At which strain along [010] under uniaxial stress does the uniaxial stress of B2PN (Cm) come to -4.0 GPa, to within 0.8 GPa? We answer this question with PBE+D3 calculations in VASP. The admissible settings for a run are -1.5, -0.75, +0.75 and +1.5 %. No other values can be treated.

At +0.75 %, the initial run gives 3.9 GPa. Because more stretching needs more tensile stress, a result that is too high tells us on which side of the current setting to look. The next run uses -1.5 % and yields -7.2 GPa. A straight line through the last two runs reaches the target at about -0.85 %. The nearest available setting is -0.75 %, which gives -3.6 GPa. The result therefore meets the target within the tolerance. In total, three runs were needed.